The question is which of 15 films with (010) faces reaches an ionisation energy of 4.9 eV, within 0.1 eV. Each candidate is calculated in turn, with RPBE in GPAW. The crystal structures were relaxed beforehand with PBEsol, a different method. Table: band gap for each candidate, from earlier calculations.

```
candidate        crystal structure             film  band gap (eV)
AlGa2Sb3(010)                 Imm2           13.0 Å           0.64
AlInAsP(010)                    Cc           12.2 Å           1.29
HfTiO4(010)               P2_12_12           10.1 Å           2.83
GeSnO4(010)                   Cmmm           13.1 Å           1.05
AlInCu2O4(010)                C2/m            6.1 Å           0.48
Si3Sn(010)                    Fmm2  4.8 Å, H-capped           1.25
BaCSNCl(010)                P2_1/m            6.9 Å           3.76
GaIn2As2P(010)                  Cm            6.2 Å           0.49
GaInN2(010)                     Cm            6.7 Å           1.00
TiGeO4(010)                   Cmmm           12.9 Å           1.45
AlGa3As2P2(010)                 Cm            3.9 Å           1.88
AlIn2P3(010)                  Imm2           12.2 Å           1.39
Al5As2P3(010)                 Imm2            9.8 Å           0.99
Ga4Sb2AsP(010)                  Cm           10.3 Å           0.75
Ta2O5(010)                    Cmmm           19.5 Å           0.77
```

Earlier results for films with (010) faces show a trend. Those with a larger band gap mostly have a higher ionisation energy. This guides the choice of candidates.

First candidate: GaInN2(010). Its ionisation energy comes out at 5.4 eV. The last result is too high, so the search moves to a smaller band gap. GaIn2As2P(010) (0.49 eV) gives 5.0 eV. This crystal meets the target. The search is complete.